# Which of the films with (001) faces that contain cobalt has the wanted work function

Which of 13 films with (001) faces that contain cobalt comes to a work function of 4.11 eV, give or take 0.03 eV? To find out, PBE calculations in the unnamed code are run for one candidate at a time. Values of the mean nearest-neighbour distance from earlier calculations are available for all candidates and are shown below.

| candidate | crystal structure | film | mean nearest-neighbour distance (Å) |
|---|---|---|---|
| CoIrSi2(001) | P2_1 | 18.5 Å | 2.3660 |
| CoNiSi2(001) | P2_1 | 17.9 Å | 2.3224 |
| Al5CoCu(001) | – | 13 Å, Cu at the surface | 2.4885 |
| CrCoSi2(001) | P2_1 | 9.1 Å | 2.3283 |
| Al6Co2Cu4Pt3(001) | – | 13 Å, Co at the surface | 2.4869 |
| Al2Co(001) | I4/mmm | 8.3 Å | 2.5028 |
| AlCo(001) | P2_13 | 11.5 Å | 2.3844 |
| CoWP(001) | Pnma | 10.1 Å | 2.2588 |
| CoMo2S4(001) | C2/m | 5.4 Å | 2.2346 |
| Al5GaCo(001) | – | 13 Å, Ga at the surface | 2.6030 |
| Al6Co(001) | C2/m | 6.3 Å | 2.6339 |
| CoIrSiGe(001) | P2_1 | 9.6 Å | 2.3378 |
| AlCoRu(001) | – | 8 Å, Ru at the surface | 2.4882 |

Within films with (001) faces that contain cobalt, previous results suggest that a larger mean nearest-neighbour distance usually comes with a smaller work function, so the mean nearest-neighbour distance serves as a guide.

First to be calculated is AlCoRu(001), which comes out at 4.42 eV. Since the result lies above the target, the next candidate should have a larger mean nearest-neighbour distance. The crystal Al5GaCo(001), with 2.6030 Å, gives 4.12 eV. The value is close enough to the target of 4.11 eV, so the search ends with this crystal.